Control of the mean nearest-neighbour distance of ScInN2 (R-3m) by biaxial strain in the (0001) plane

The target is a mean nearest-neighbour distance of 2.2698 Å ± 0.0010 Å for ScInN2 (R-3m). The required biaxial strain in the (0001) plane is found from WC runs in GPAW. The accessible settings are restricted to -0.75, 0, +0.75 and +1.5 %.

At 0 %, the result is 2.2614 Å.

With the value too low, the next step follows from physics: stretching a crystal usually moves its atoms apart. Hence +0.75 %, giving 2.2701 Å.

This is within tolerance of the target, and no further runs are needed.

Interpolated, the setting for exactly 2.2698 Å is about +0.724 %.